The question is which of 9 films that contain oxygen has an electron affinity of 0.987 eV, within 0.100 eV. The electron affinity is calculated one candidate at a time with HSE06@PBE in GPAW 26.7.0. The geometries used here come from an earlier relaxation with PBEsol.

Earlier calculations give the band gap for every candidate. The following table lists them.

| candidate | crystal structure | film | band gap (eV) |
|---|---|---|---|
| Ta2O5(100) | Pmmn | 3.8 Å | 4.8 |
| MgSnO3(0001) | R-3 | 9.4 Å | 4.7 |
| GaInO3(0001) | R-3 | 18.8 Å | 3.3 |
| ZrHfO4(001) | P2_1 | 10.4 Å | 4.5 |
| MgZn3O4(010) | Cm | 8.1 Å | 3.5 |
| Zn5Se3O2(110) | – | 10 Å, O at the surface | 1.4 |
| CdPbO2(010) | P2_1/m | 6.0 Å | 3.1 |
| MgZnO2(010) | Pmc2_1 | 5.6 Å | 3.8 |
| CsCNO(100) | Pnma | 7.8 Å | 5.6 |

Among films that contain oxygen, a larger band gap mostly goes with a smaller electron affinity. The search uses this rule to choose the next candidate.

The first candidate is Ta2O5(100). Its electron affinity comes out as 3.107 eV. The result exceeds the target. So we choose CsCNO(100), whose band gap is larger at 5.6 eV. Its result is 1.025 eV. This crystal meets the requirement. The search ends after two runs.